The aim is to find the biaxial strain in the (0001) plane at which the mean nearest-neighbour distance of TiCu (WC type) reaches 2.636 Å, within 0.003 Å. Calculations with MACE-MPA-0 in MACE 0.3.16 are used. The available settings are limited to -2.4, -1.6, -0.8 and 0 %.

The run at 0 % comes first and gives 2.703 Å.
Because stretching a crystal usually moves its atoms apart, a value that is too high points to the next setting, -1.6 %. It gives 2.660 Å.
Fitting a straight line to the last two runs puts the target near -2.49 %. At -2.4 %, the nearest available setting, the result is 2.638 Å.
This is within tolerance of the target, 2.636 Å, and the search ends after three runs.

The runs, listed in the order in which they were made:

| strain (%) | mean nearest-neighbour distance (Å) |
|---|---|
| 0 | 2.703 |
| -1.6 | 2.660 |
| -2.4 | 2.638 |